At which strain along [100] under uniaxial stress does the maximum atomic spin moment of NbCrN2 (P4/mmm) come to 2.42 μB, within 0.01 μB? This is answered with PBEsol in VASP 6.6.1. The calculations cover only the settings -3, -1.5, 0, +1.5 and +3 %.

The first run, at 0 %, gives 2.37 μB. This is too low. One run does not show which way to go. So a second run is made at −3 %. It gives 2.31 μB.

A linear estimate from the last two runs puts the target near +2.5 %. The closest available setting is +3 %, which gives 2.42 μB. The result is close enough to the target. The search took three runs.